# Biaxial strain in the (0001) plane as a control on the in-plane stress of ZrHf4C5 (R-3m)

Using PBE in SIESTA 5.4.2, we searched for the biaxial strain in the (0001) plane giving an in-plane stress of -10.60 GPa for ZrHf4C5 (R-3m), to within 1.00 GPa. The search was limited to the settings for which runs were possible, namely -2, -1, +1 and +2 %.

Starting at -1 %, we obtained -5.42 GPa. The value was too high. Since more stretching needs more tensile stress, the next run used -2 %, which gave -11.19 GPa.

The value was within the tolerance, which ended the search. Between the runs, interpolation gave about -1.90 % for exactly -10.60 GPa.